# Locating a target electron affinity among single layers

Among 12 single layers, one with an electron affinity of 4.999 eV, within 0.070 eV, is sought. The electron affinity is calculated for one candidate after another with r2SCAN in VASP. For each candidate, the band gap from earlier calculations is shown in the table.

```
candidate     band gap (eV)
ZrSn2Se5S              0.73
ZnGeBr6                1.89
W3Te2S4                1.57
BiOF                   4.27
PbPSe3                 1.91
ZrS3                   1.54
PbBr2                  3.19
In2Sb4Te3Se6           0.44
BiSbBr2O2              2.10
PbAsSe                 0.97
AlBSb2                 0.91
InCl3                  4.60
```

Among single layers, a smaller electron affinity is mostly seen where the band gap is larger, according to earlier results. This guides the selection.

PbBr2 is calculated first and yields 4.101 eV. As the value is too low, W3Te2S4 is calculated next, its band gap being smaller at 1.57 eV. The result is 3.682 eV. The value obtained for W3Te2S4 does not follow the expected tendency and moves away from the target. The band gap alone is thus not decisive, and the search proceeds. As the value is too low, In2Sb4Te3Se6 is calculated next, its band gap being smaller at 0.44 eV. The result is 5.132 eV. Linear estimation from the last two results gives a band gap of about 0.54 eV. The nearest remaining candidate, ZrSn2Se5S (0.73 eV), is calculated and gives 5.602 eV. Against the rule of thumb, the result for ZrSn2Se5S lies further from the target, so other factors besides the band gap must play a role. The search continues. As the value is too high, PbAsSe is calculated next, its band gap being larger at 0.97 eV. The result is 5.008 eV. The target value of 4.999 eV is reached with this crystal, after five runs in total.